## Finding the pressure that gives Mg2Sn (antifluorite) a chosen lattice parameter a

For Mg2Sn (antifluorite), the lattice parameter a depends on pressure. Which value gives 6.77 Å, within 0.01 Å? PBEsol calculations in CP2K decide. For this search, the available settings are 0, 0.5, 1 and 1.5 GPa. Values in between cannot be calculated.

Run one is at 0 GPa. It yields 6.85 Å. Our value is too high. Because pressure usually shortens the lattice parameters, the search moves toward 0.5 GPa. That run gives 6.82 Å.

A straight line through the last two runs reaches the target near 1.33 GPa. The closest available setting is 1.5 GPa. It gives 6.77 Å. This is close enough to 6.77 Å. The answer is 1.5 GPa, with 6.77 Å, after three runs.